Calculations with rev-vdW-DF2 in VASP 6.6.1 were made to find at which pressure the lattice parameter c of TiPtTe4 (P2/m) would come to 6.709 Å, with a tolerance of 0.002 Å. No settings other than 0, 0.5, 1 and 1.5 GPa could be used for the runs.

Starting at 0 GPa, the calculation gave 6.759 Å. Because pressure usually shortens the lattice parameters, and the value up to this point was too high, 1 GPa was taken as the next setting. It yielded 6.727 Å. The last two runs, joined by a straight line, pointed to about 1.56 GPa. The next run was therefore made at 1.5 GPa, the nearest setting available, and gave 6.710 Å. This lay within the tolerance of the target, and the search ended there after three runs.